Matching a target volume per atom within a set of crystals that contain oxygen

The question addressed is which of 13 crystals that contain oxygen reaches a volume per atom of 7.09 Å³, within 0.30 Å³. The volume per atom is obtained candidate by candidate from PBE calculations in the unnamed code.

As a basis for the selection, the table lists the previously known mean atomic mass of each candidate.

| candidate | structure | mean atomic mass (u) |
|---|---|---|
| HfRuSn2O6 | C2/m | 61.3 |
| TiRuO4 | P2_1/c | 35.5 |
| ZrHfSi2O8 | Pmmm | 37.8 |
| ScAuO2 | R-3m | 68.5 |
| ScTiBi2O6 | I4/m | 60.7 |
| ScTaO4 | Cmc2_1 | 48.3 |
| LuAl3O6 | R3 | 35.2 |
| Ca2Ga2O5 | Ima2 | 33.3 |
| HfTiMoO6 | Imm2 | 46.5 |
| BeO | P4_2/mnm | 12.5 |
| TaVO5 | I4mm | 44.6 |
| HfNbO4 | C2/m | 55.9 |
| TaNb2AsO10 | Amm2 | 43.0 |

Among crystals that contain oxygen, a higher mean atomic mass has in earlier results mostly gone with a larger volume per atom, and the selection is guided accordingly. The first candidate is HfNbO4, with a calculated volume per atom of 13.49 Å³. The value is above the target. A lower mean atomic mass is therefore sought, and BeO (12.5 u) is calculated next, giving 7.29 Å³. Accordingly, this is the crystal sought, and the search is concluded.